This report tracks a search for the pressure that brings the lattice parameter a of Ba3Mg2Bi3 (P-4m2) to 4.79 Å within 0.01 Å, using PBE in VASP. Runs are possible only at 0, 1.5, 3, 4.5 and 6 GPa.

The first run, at 1.5 GPa, gives 4.89 Å. It is known that pressure usually shortens the lattice parameters. With the value too high, the next setting is 3 GPa, and it gives 4.85 Å. Right direction, too short a step. We continue to 4.5 GPa and get 4.82 Å. By a straight line through the last two points, the target lies near 6.0 GPa. At 6 GPa, the closest available, the result is 4.80 Å. This is within tolerance of the target, so the search ends.

Runs to date, in order of execution:

| pressure (GPa) | a (Å) |
|---|---|
| 1.5 | 4.89 |
| 3 | 4.85 |
| 4.5 | 4.82 |
| 6 | 4.80 |